This search asks which biaxial strain in the (001) plane gives Ti2AlCu (Pmmm) a density of states near the Fermi level of 0.85 states/eV per atom, to within 0.01 states/eV per atom. Each step is an r2SCAN calculation in VASP. Only the settings -1.5, 0, +1.5 and +3 % are available for calculation.

The first run, at 0 %, gives 0.78 states/eV per atom. Too low. To find the direction, we add a run at +3 % and obtain 0.75 states/eV per atom. The result moved away from the target, so we go the other way, to −1.5 %, which returns 0.85 states/eV per atom. The value falls inside the tolerance around the target, which ends the search after three runs.